# The band gap of crystals that contain indium and the search for a match

There are 9 crystals that contain indium to choose from. We want one with a band gap of 1.3 eV, give or take 0.1 eV. Each candidate is calculated in turn with r2SCAN in the unnamed code. Earlier calculations supply one number per candidate: its formation energy. The table gives these numbers.

```
candidate       structure  formation energy (eV/atom)
InCuAg       half-Heusler                        0.09
GaInAg2            P4/mmm                        0.05
Al3GaInN5             R3m                       -1.03
Al2InAs2P            P3m1                       -0.55
InCu2N               R-3m                        0.51
ScIn5N6              P3m1                       -0.40
Sc2GaIn2N5           R-3m                       -0.84
GaInAsP            Pmc2_1                       -0.42
AlGa3In2Sb6          P31m                       -0.22
```

For crystals that contain indium, earlier results point one way. When the formation energy is higher, the band gap is mostly smaller. That helps decide which candidate to try. For Sc2GaIn2N5, the first candidate, the band gap is 2.1 eV. To bring the value down, we need a higher formation energy. AlGa3In2Sb6 has -0.22 eV/atom and gives 0.0 eV. Fitting a straight line to the last two results gives a formation energy of about -0.60 eV/atom. So Al2InAs2P is next, at -0.55 eV/atom. Its result is 1.8 eV. A linear estimate puts the ideal formation energy at about -0.46 eV/atom. Among those left, GaInAsP is nearest with -0.42 eV/atom. It gives 1.0 eV. So the search comes up empty. The wanted formation energy should sit between -0.55 eV/atom and -0.42 eV/atom. That follows from the results so far and from the rule that guided the search. But none of the remaining candidates lies in that range. The closest was GaInAsP, with 1.0 eV.